Finding the biaxial strain in the (0001) plane that gives LaAlO3 (R-3c) the wanted volume per atom

At which biaxial strain in the (0001) plane does the volume per atom of LaAlO3 (R-3c) reach 11.055 Å³, within 0.010 Å³? To answer this, we ran PET-OMat-S calculations in UPET. Runs exist for -0.5, 0, +0.5 and +1 % and for no other settings.

At 0 %, the first result is 11.140 Å³.

So far the result is too high. We know that stretching a crystal usually gives it more volume, so the search moves to −0.5 %. That run gives 11.056 Å³. This lands within the tolerance around the target of 11.055 Å³, so no further runs are needed.